Finding the biaxial strain in the (001) plane that gives PHF2 (P2_12_12_1) a desired density

The question addressed here is at which biaxial strain in the (001) plane the density of PHF2 (P2_12_12_1) reaches 2.318 g/cm³, within 0.004 g/cm³, and it is answered by PET-OMat-S+D3(BJ) calculations in UPET. Calculations are available only at -2.25, -1.5, -0.75 and 0 %, so the answer can be given only in terms of these settings.

The first setting tried is 0 %, which gives 2.256 g/cm³. The present value is too low. Given that stretching a crystal usually lowers its density, the appropriate step is towards -1.5 %, and the run at that setting returned 2.317 g/cm³. This falls within the tolerance around the target of 2.318 g/cm³, so the search closes after two runs.